This section seeks, among 10 crystals of space group P4/mmm, a crystal whose volume per atom equals 22.22 Å³ to within 0.50 Å³, with each candidate calculated in turn using PET-MAD-S 1.6 as implemented in UPET. Already known for each candidate is the mean atomic mass, which the following table lists.

| candidate | mean atomic mass (u) |
|---|---|
| TiNbB2 | 41 |
| V2CN | 32 |
| InAu2Pd | 154 |
| CsRbPb2F6 | 75 |
| Ba3HfSn2O9 | 65 |
| ZrNbCN | 53 |
| TaAl6Cu | 51 |
| Hg3PtTeSe3 | 145 |
| Cs2CuBiF6 | 65 |
| SrZrCo2O6 | 39 |

Earlier results for crystals of space group P4/mmm show that those with a higher mean atomic mass mostly have a larger volume per atom, and this trend guides the choice of candidates.

For the first candidate, Hg3PtTeSe3, the result is 23.33 Å³. Because the value exceeds the target, CsRbPb2F6 is tried next, since its mean atomic mass of 75 u is lower. It returns 22.16 Å³. This crystal thus meets the target of 22.22 Å³, which concludes the search.